Among 13 crystals of space group P4/mmm that contain cobalt, the aim was a formation energy of -0.30 eV/atom to within 0.03 eV/atom. Each candidate was calculated in turn with PBE in the unnamed code.

The volume per atom of each candidate was known from earlier calculations:

| candidate | volume per atom (Å³) |
|---|---|
| Y2Al8Co | 18.1 |
| CoMoSi4 | 14.2 |
| ErGa5Co | 17.3 |
| InFe2Co | 13.7 |
| CoNi6Pd | 11.5 |
| Co2Ir2C | 11.9 |
| Fe3Co2Ni | 11.6 |
| Co2SiGe | 11.7 |
| Y2Ga8Co | 18.3 |
| Zn2Co6BN | 10.6 |
| FeCo3 | 10.9 |
| Y2In8Co | 23.6 |
| Fe7Co4Ni3 | 11.5 |

Earlier results for crystals of space group P4/mmm that contain cobalt showed that those with a larger volume per atom mostly had a lower formation energy, and this guided the choice.

The search began with InFe2Co, at 0.17 eV/atom. To bring the value down, we picked Y2Al8Co, with a larger volume per atom of 18.1 Å³, and obtained -0.46 eV/atom. A linear estimate from the last two results gave a volume per atom of about 17.0 Å³. The closest remaining candidate was ErGa5Co (17.3 Å³), which gave -0.45 eV/atom. To bring the value up, we picked CoMoSi4, with a smaller volume per atom of 14.2 Å³, and obtained -0.28 eV/atom. That matched the target of -0.30 eV/atom, so the search stopped after four runs.